Using the unnamed code with PBEsol, I determine at which biaxial strain in the (100) plane the density of Nb4VN5 (I4/mmm) is 7.957 g/cm³, to within 0.010 g/cm³. The protocol allows runs at 0, +1, +2 and +3 % and at no other settings.

I begin with a run at 0 % and obtain 8.042 g/cm³. So far the value is too high. It is known that stretching a crystal usually lowers its density. I therefore choose +2 % as the next setting and obtain 7.872 g/cm³. I estimate the target at about +1.0 % with a straight line through the previous two runs. Running at +1 %, the nearest setting, I obtain 7.960 g/cm³. The result lies within the tolerance. I end the search after three runs.